### Finding the pressure at which BN (wurtzite) reaches the wanted shortest interatomic distance

We look for the pressure at which BN (wurtzite) has a shortest interatomic distance of 1.521 Å, within 0.002 Å. All runs use LDA in the unnamed plane-wave code. The available settings are limited to -2, -1, 0, 0.9, 4.5, 9, 15, 22.5 and 30 GPa.

At 0 GPa, the first run gives 1.548 Å. So far the result is too high, and pressure usually brings the atoms closer together. The search therefore moves to 9 GPa, giving 1.537 Å.

By a straight line through the last two points, the target lies near 22.09 GPa. At 22.5 GPa, the closest available, the result is 1.522 Å. This is close enough to the target, and the search ends after three runs.